## Search among crystals that contain sulfur for a given density of states near the Fermi level

Which of 8 crystals that contain sulfur comes to a density of states near the Fermi level of 0.26 states/eV per atom, within 0.01 states/eV per atom? Calculations with optB88-vdW in CP2K 2026.2, made one candidate at a time, answer this. The geometry of each crystal comes from a prior relaxation with r2SCAN.

Below, each candidate is listed with its mean atomic mass, which is already known.

| candidate | structure | mean atomic mass (u) |
|---|---|---|
| YNbCS | R3m | 56 |
| CdSn3S4 | Pm-3m | 75 |
| Cs4Si3S3 | Fmm2 | 71 |
| In2GeS4 | I-4m2 | 62 |
| ScNbCS | R3m | 45 |
| NbGaCS | R3m | 52 |
| Ga2GeS4 | I-4m2 | 49 |
| KCu4S3 | P4/mmm | 49 |

Earlier results for crystals that contain sulfur show that those with a higher mean atomic mass mostly have a lower density of states near the Fermi level, and I used this to guide the choice. A first calculation for KCu4S3 gave 0.49 states/eV per atom. To bring the value down, I chose Cs4Si3S3, whose mean atomic mass is higher at 71 u. Its result was 0.26 states/eV per atom. This crystal is the one that was sought, and the search ended after two runs.